### In search of the right biaxial strain in the (001) plane: the band gap of ZrHf3O8 (Amm2)

The aim here is to find the biaxial strain in the (001) plane at which ZrHf3O8 (Amm2) attains a band gap of 4.14 eV, to within 0.02 eV. The answer comes from calculations with optB88-vdW, run in CP2K. Before these calculations, the structures were relaxed with a different method, PBE. Within this study, a crystal can be computed at -0.8, 0, +0.8 and +1.6 % only.

An initial run is made at 0 %, and it gives 4.46 eV. Because the value is above the target and its trend is not yet known, the next run is placed at +1.6 %. It gives 4.15 eV. The value is acceptably close to 4.14 eV, and no further runs are required.